# Finding the biaxial strain in the (0001) plane that gives Mg2Zn3Cd2O7 (R3m) the wanted density

I want to find the biaxial strain in the (0001) plane at which Mg2Zn3Cd2O7 (R3m) has a density of 5.24 g/cm³, to within 0.02 g/cm³. The runs use PBE in VASP. For reference, the settings that can be run are -2.4, -1.2, 0, +1.2 and +2.4 %. Values in between cannot be computed directly.

The run at 0 % comes out at 5.09 g/cm³. So far the result is too low. It is known that stretching a crystal usually lowers its density. That points to -1.2 % as the next setting, and it gives 5.16 g/cm³.

A linear estimate from the last two points puts the target near -2.6 %. I run at -2.4 %, the closest setting, and get 5.25 g/cm³. The result is within the tolerance, so no further runs are needed. The search took three runs in total.